At what share of Cu replaced by Mg does the lattice parameter c of Al2Cu (I4/mcm) reach 4.804 Å, within 0.006 Å? This is determined by calculations with PBEsol in the unnamed code. Runs may be made at 0, 6.25, 12.5 and 25 %. No other settings are possible.

The initial run at 12.5 % gives a value of 4.904 Å.

Since the result lies above the target and the direction is not yet known, a second run is made at 6.25 %, giving 4.804 Å. The target is 4.804 Å, and this result falls within the tolerance. The search ends after two runs.